**Setting the volume per atom of Ti7Al4Cu3 (P4mm) through the biaxial strain in the (001) plane**

The goal is a volume per atom of 15.208 Å³ for Ti7Al4Cu3 (P4mm), within 0.020 Å³. We look for the biaxial strain in the (001) plane that gives it. The runs use MACE-MPA-0 in MACE. Nothing between the listed points is computed. The available settings are -3, -2, -1 and 0 %.

We start at 0 %. The result is 15.431 Å³. Right now we are too high. From physics, stretching a crystal usually gives it more volume. So the next run should use −1 %. That run gives 15.320 Å³.

The last two runs define a straight line. That line reaches the target around −2.0 %. So we go to −2 %, which gives 15.203 Å³. That is close enough to the target. The search took three runs.

All the runs are collected in the table that follows. The order is the order in which they were made.

| strain (%) | volume per atom (Å³) |
|---|---|
| 0 | 15.431 |
| −1 | 15.320 |
| −2 | 15.203 |